Here the question is at which biaxial strain in the (001) plane the c-axis product of resistivity and mean free path of LaIrSi3 (I4mm) comes to 19.496 ×10⁻¹⁶ Ω m² (within 0.200 ×10⁻¹⁶ Ω m²). Calculations with PBEsol in VASP provide the answer. Runs are available at -2, -1, 0, +1 and +2 % and at no other settings.

Our first calculation was done at 0 %. It yields 18.711 ×10⁻¹⁶ Ω m².

Since the result is too low and one run alone does not show the direction, a second run followed at -2 %. It yields 20.483 ×10⁻¹⁶ Ω m².

The linear estimate based on the last two runs is about -0.9 %. Running at -1 %, the nearest setting on offer, gives 19.461 ×10⁻¹⁶ Ω m².

This meets the target of 19.496 ×10⁻¹⁶ Ω m² within the tolerance, which concludes the search.